Here we search 9 crystals that contain silver for a density of 4.20 g/cm³, to within 0.10 g/cm³. Each candidate is calculated in turn with SevenNet-0, using SevenNet.

The table below gives the known mean atomic mass of each candidate.

```
candidate,mean atomic mass (u)
NaAgSn (P6_3/mmc),83.2
K2CrAgF6 (Fm-3m),35.2
LaAgO2 (R-3m),69.7
Ag2IBr (P4/mmm),105.6
LuAgF4 (R-3m),59.8
ScAgS2 (R3m),54.2
KAgF3 (I4/mcm),40.8
AgPt (WC type),151.5
LaGa2Ag3O6 (C2/m),58.2
```

In earlier results for crystals that contain silver, a higher density mostly came with a higher mean atomic mass, so the mean atomic mass serves as a guide.

Candidate one is LuAgF4, and it gives 6.74 g/cm³. The result is above the target. Moving to a lower mean atomic mass, we try KAgF3 (40.8 u), which gives 4.01 g/cm³. The result is below the target. Moving to a higher mean atomic mass, we try ScAgS2 (54.2 u), which gives 4.26 g/cm³. This crystal fits the target, and the search ends here.